Finding the biaxial strain in the (0001) plane that gives GeSn (P3m1) the mean nearest-neighbour distance we want

At what biaxial strain in the (0001) plane does the mean nearest-neighbour distance of GeSn (P3m1) reach 2.6044 Å, to within 0.0020 Å? In this example we answer that question with LDA calculations in VASP. Each calculation has to use one of the settings listed here: -2, -1, 0, +1 and +2 %.

At 0 %, the first run comes out at 2.5835 Å. With the value currently too low, we can use the fact that stretching a crystal usually moves its atoms apart. This points us to +1 %, which gives 2.5935 Å. A straight line through the last two runs reaches the target at about +2.1 %. The nearest setting available is +2 %, which gives 2.6031 Å. That is close enough to the target of 2.6044 Å, and we can stop.